### How the biaxial strain in the (100) plane can be chosen to give Na4BrCl3 (I4/mmm) a set volume per atom

The question for Na4BrCl3 (I4/mmm) is this: at which biaxial strain in the (100) plane does its volume per atom come to 24.064 Å³, within 0.040 Å³? Calculations with PBE in Quantum ESPRESSO 7.5 will tell us. The calculations, however, can be carried out only at -0.75, 0, +0.75 and +1.5 %, so any answer has to come from among these settings.

Starting at 0 %, we obtain 24.339 Å³. So far the result is too high. Physics tells us that stretching a crystal usually gives it more volume, and following that hint we move to −0.75 %, where the value comes out at 24.069 Å³. This meets the target of 24.064 Å³ within the tolerance, which brings the search to an end.